In this part I wanted to find out at which pressure the minimum direct gap of SiGeO4 (P2_1) reaches 4.142 eV, within 0.009 eV. To answer this I ran calculations with PBEsol in VASP 6.6.1. I could only run the calculations at 0, 3, 6 and 12 GPa.

I started at 3 GPa and got 4.114 eV. The first result was too low. To see which direction would bring it up, I also calculated at 0 GPa and got 4.136 eV. That is close enough to the target of 4.142 eV, and the search ended after two runs.